The question here is at which pressure the minimum direct gap of Ti3Bi4O12 (I4/mmm) reaches 2.543 eV, within 0.020 eV. We answer it with LDA+U calculations in SIESTA. The structures used here come from an earlier relaxation with r2SCAN. The available settings are limited to 0, 2.5, 5 and 7.5 GPa.

The first run, at 0 GPa, gives 2.200 eV. The first run already used a setting at one end of the range, and its result came out too low. That leaves only the settings on one side, so the next run uses 5 GPa, which gives 2.471 eV. From a straight line through the previous two runs, the estimate is about 6.3 GPa. The next run is at 7.5 GPa, as near to it as we can get, giving 2.553 eV. That is within the tolerance, so the search ends here.